Target lattice parameter a among crystals of the CsCl type

Which of 14 crystals of the CsCl type has a lattice parameter a of 3.367 Å, within 0.030 Å? Lattice parameter a is calculated for one candidate at a time with LDA in the unnamed code.

The following table lists the known mean atomic mass of each candidate.

| candidate | mean atomic mass (u) |
|---|---|
| RbCl | 60 |
| TiZn | 57 |
| BaO | 77 |
| PbTe | 167 |
| ZrOs | 141 |
| AlRu | 64 |
| LiH | 4 |
| TiNi | 53 |
| YIr | 141 |
| KF | 29 |
| CuPd | 85 |
| OsSi | 109 |
| GdRh | 130 |
| SnSb | 120 |

The choice of the next candidate follows a trend seen in earlier results for crystals of the CsCl type: a higher mean atomic mass mostly comes with a larger lattice parameter a. The search starts with KF, which gives 3.084 Å. The value is too low. AlRu, whose mean atomic mass is higher at 64 u, is calculated next and gives 2.954 Å. For AlRu, the deviation from the target increased despite the trend in mean atomic mass. The rule of thumb does not hold in every case. Since the value is below the target, OsSi is chosen for its higher mean atomic mass (109 u). Result: 2.920 Å. With OsSi, the search moved away from the target, showing that mean atomic mass is not all that counts. Since the value is below the target, PbTe is chosen for its higher mean atomic mass (167 u). Result: 3.877 Å. The value is too high. GdRh, whose mean atomic mass is lower at 130 u, is calculated next and gives 3.369 Å. This is the crystal being searched for, and the search ends.